Screening of crystals that contain nitrogen by maximum zone-centre phonon frequency without LO shift

The maximum zone-centre phonon frequency without LO shift was to come to 1131 cm⁻¹, within 30 cm⁻¹, for one of 14 crystals that contain nitrogen. The candidates were calculated singly with PET-MAD-S 1.6 in UPET.

The table below lists the mean nearest-neighbour distance of each candidate, taken from earlier calculations.

\begin{tabular}{lr}
\hline
candidate & mean nearest-neighbour distance (Å) \\
\hline
ZrTi2N3 (P2/m) & 2.16 \\
ScCu2N2Cl (P-6m2) & 2.09 \\
Hf2Mo2C3N (R3m) & 2.21 \\
HfSi5N8 (Pm) & 1.75 \\
Al5Sb2AsN2 (C2) & 2.13 \\
In5As4N (R3m) & 2.49 \\
NbVCN (P3m1) & 2.12 \\
Zr4HfCN4 (R3m) & 2.28 \\
AlGa4BN6 (P3m1) & 1.83 \\
LiZnN (half-Heusler) & 2.11 \\
Mg4HfN4 (P-43m) & 2.09 \\
GaIn4Sb3N2 (Imm2) & 2.31 \\
AlWN2 (P6\_3/mmc) & 2.08 \\
CsWN2F (P4/mmm) & 2.21 \\
\hline
\end{tabular}

Earlier results for crystals that contain nitrogen showed that those with a larger mean nearest-neighbour distance mostly had a lower maximum zone-centre phonon frequency without LO shift. This guided the choice of candidates.

1. The search began with AlWN2, which gave 722 cm⁻¹.
2. Too low, so the search moved to a smaller mean nearest-neighbour distance, choosing HfSi5N8 at 1.75 Å. It gave 1116 cm⁻¹.

That result was within the tolerance, and the search among the crystals ended with this one.